The aim is to find the biaxial strain in the (11-20) plane at which CuSbP2Se6 (P-31c) attains a minimum direct gap of 1.47 eV, to within 0.01 eV. Calculations with GLLB-SC in GPAW 26.7.0 provide the answer. A prior relaxation with PBE+D3(BJ) supplies the crystal structures for these calculations. Only the settings -0.8, 0, +0.8 and +1.6 % enter the calculations, so the answer must come from among them.

Starting at 0 %, we find 1.52 eV. This is too high, and a single run does not show which way to go, so a second run follows at +1.6 %. It gives 1.59 eV. From the last two runs, a linear estimate gives about −1.14 %. The nearest setting we can use is −0.8 %, which yields 1.47 eV. The value now falls within the tolerance, which ends the search after three runs.